The aim was to find, among 10 crystals that contain nitrogen, one whose Young's modulus is 204.84 GPa to within 10.00 GPa, calculating candidates one after another with PET-OMat-S in UPET 0.3.1.

The formation energy of every candidate is available from earlier calculations and is collected here.

| candidate | structure | formation energy (eV/atom) |
|---|---|---|
| W3Mo2N5 | Amm2 | -0.294 |
| GaInSbN | R3m | 0.111 |
| Na2CaIN | P4/mmm | -0.652 |
| Al2Ga2PN3 | I-42m | -0.658 |
| VAlHN2 | P-6m2 | -0.432 |
| Sc5Al2N7 | R-3m | -1.708 |
| Ta5MoN6 | P-6m2 | -1.051 |
| HfTiN2 | C2/m | -1.789 |
| ZrHfMo4N6 | R3 | -0.789 |
| TiNb2CN2 | I4/mmm | -1.026 |

The choice is guided by earlier results for crystals that contain nitrogen, in which a higher formation energy mostly came with a lower Young's modulus.

Starting with Na2CaIN, we obtain 59.42 GPa.

As this falls short of the target, we moved to Ta5MoN6, a crystal with a lower formation energy (-1.051 eV/atom), which gives 512.48 GPa.

Joining the last two results by a straight line suggests a formation energy of roughly -0.780 eV/atom. The closest remaining candidate is ZrHfMo4N6, at -0.789 eV/atom, which yields 388.87 GPa.

This is too high, so we turned to a crystal with a higher formation energy: Al2Ga2PN3, whose formation energy is -0.658 eV/atom, gives 205.94 GPa.

With this the target of 204.84 GPa is met within the tolerance, and this crystal is the answer.